**The hunt for a set band gap among crystals that contain zinc**

Which of 12 crystals that contain zinc has a band gap of 4.47 eV, within 0.10 eV? Calculations with HSE06@PBE in GPAW, one candidate at a time, can find out. The atoms sit where a prior relaxation with PBEsol placed them.

For every candidate, the mean atomic mass is known in advance, as follows.

```
candidate,mean atomic mass (u)
ZnF2 (P4_2/mnm),34.5
ZnAlGaO4 (Imma),32.3
MgZnCdS3 (C222_1),49.7
ZnGeO2 (Cmc2_1),42.5
ZnPbS2 (P6_3mc),84.2
ZnBe2CdO4 (Pm),32.5
MgZnO2 (Pc),30.4
ZnAlPS (R3m),38.8
Zn2AsHO5 (P-1),31.9
CaZnCd2F8 (Immm),40.2
Zn2SiSnN4 (Pc),41.7
MgZnSeS (Pmm2),50.2
```

For crystals that contain zinc, earlier calculations suggest that the band gap is mostly smaller when the mean atomic mass is higher. The choice of candidates follows that trend.

1. To begin, ZnGeO2 is calculated. Its band gap is 2.45 eV.
2. Below the target, then. Next in line is Zn2AsHO5, chosen for its lower mean atomic mass of 31.9 u, and it gives 4.48 eV.

That matches the target of 4.47 eV, so this crystal is the one sought.